### Screening point defects in crystals that contain gallium for a crystal with a given maximum gap near the Fermi level

Among 13 point defects in crystals that contain gallium, we look for one with a maximum gap near the Fermi level of 2.0 eV, to within 0.1 eV. Calculations use r2SCAN in the unnamed code, one candidate per run. The table below lists the distance to the site's neighbours for each candidate, taken from earlier calculations.

```
candidate   crystal structure                      defect  mean distance to neighbours (Å)
GaAgTe2                 I-42d  In-doped, cell of 32 atoms                           2.8015
Ga2TeS2                I4_1md  Sb-doped, cell of 40 atoms                           2.6260
Ga4GeSb2Se              I-42m   S-doped, cell of 40 atoms                           2.5001
GaIn3P4                    Cm  Ti-doped, cell of 32 atoms                           2.4395
GaAgO2                   R-3m  Al-doped, cell of 52 atoms                           1.9292
Ga7SbAs3P3               Imm2   S-doped, cell of 28 atoms                           2.4588
GaInAsP                   R3m   S-doped, cell of 28 atoms                           2.5747
ZnGa2O4                spinel  Co-doped, cell of 28 atoms                           1.9343
AlGa7N8                    Cm  Si-doped, cell of 48 atoms                           2.2475
AlGaB4N6                   Cm  Pb-doped, cell of 72 atoms                           2.0953
Ga3InAs4                P-43m  Cd-doped, cell of 32 atoms                           2.6097
GaAlSb2                 I-42d   B-doped, cell of 40 atoms                           2.3592
TaGaO4                   P2/c                     12.5% S                           2.4028
```

Among point defects in crystals that contain gallium, a larger distance to the site's neighbours has mostly gone with a smaller maximum gap near the Fermi level in earlier results, and this guides which candidate we try.

We start with S-doped Ga7SbAs3P3. Its maximum gap near the Fermi level comes out as 0.8 eV. That's too low, so next is a crystal with a smaller distance to the site's neighbours: Co-doped ZnGa2O4, at 1.9343 Å. It gives 2.3 eV. The linear estimate from the last two results points to a distance to the site's neighbours near 2.0392 Å. The nearest remaining crystal is Pb-doped AlGaB4N6 (2.0953 Å), which gives 2.0 eV. The value is within the tolerance, so the search ends with this crystal after three runs.